Task: find the biaxial strain in the (0001) plane that brings the mean nearest-neighbour distance of Ti2AlN (P6_3/mmc) to 2.257 Å (tolerance 0.001 Å). Method: PET-MAD-S 1.6, program: UPET. The calculations are restricted to the settings -3, -2, -1 and 0 %.

First run: 0 %, result 2.265 Å. The value so far is too high. Since stretching a crystal usually moves its atoms apart, the next run uses −2 %. It gives 2.251 Å. A straight line through the last two runs reaches the target at about −1.1 %. The nearest available setting is −1 %, which gives 2.258 Å. This meets the target: at −1 %, the value is 2.258 Å. The search took three runs.